The task is to find, among 10 crystals that contain oxygen, a crystal whose band gap is 4.83 eV within 0.10 eV. We use PBE in GPAW 26.7.0 and calculate one candidate after the other.

From earlier calculations we already know the formation energy of every candidate. Here they are:

| candidate | structure | formation energy (eV/atom) |
|---|---|---|
| LaAlPbO4 | I4mm | -2.522 |
| ScNbPb2O6 | Amm2 | -2.298 |
| Ta2CO | P-6m2 | -1.116 |
| Na6GeO | P-6m2 | -0.253 |
| KSrLaWO6 | F-43m | -2.603 |
| SnO2 | C2/c | -1.385 |
| SiGe3O8 | P-4m2 | -1.720 |
| ZrSiO4 | Imm2 | -2.974 |
| Ba4Se3O | Pm-3m | -1.977 |
| AlGaCu2O4 | P-3m1 | -1.651 |

We pick candidates with one trend in mind. In earlier results for crystals that contain oxygen, a higher formation energy mostly came with a smaller band gap.

For LaAlPbO4, our first candidate, the calculation gives 2.36 eV. The value is too low, so we choose ZrSiO4, which has a lower formation energy of -2.974 eV/atom. The calculation gives 4.87 eV. That is close enough to the target of 4.83 eV, so the search ends with this crystal after two runs.